Goal: find a crystal among 9 crystals of space group P-43m with a shear modulus of 30.5 GPa ± 0.9 GPa. Each candidate gets its own GFN1-xTB run in tblite. For each candidate, the volume per atom from earlier calculations is as follows.

| candidate | volume per atom (Å³) |
|---|---|
| Al4SbP3 | 22.10 |
| Ge7Sn | 25.18 |
| Al4AsP3 | 21.43 |
| TaSi3Ge4 | 22.91 |
| B4P3N | 10.34 |
| Si5Sn3 | 25.58 |
| SiSn7 | 32.48 |
| NaAg3Cl4 | 26.83 |
| Si7Sn | 22.96 |

For crystals of space group P-43m, previous results show the shear modulus is mostly lower where the volume per atom is larger. We use this to pick the next candidate.

Candidate 1 is NaAg3Cl4, with a shear modulus of 3.0 GPa.

That's too low, so next is a crystal with a smaller volume per atom: Si7Sn, at 22.96 Å³. It gives 39.7 GPa.

The result is above the target, so the next candidate should have a larger volume per atom. Ge7Sn has 25.18 Å³ and comes out at 30.0 GPa.

That matches the target of 30.5 GPa, and the search is done after three runs.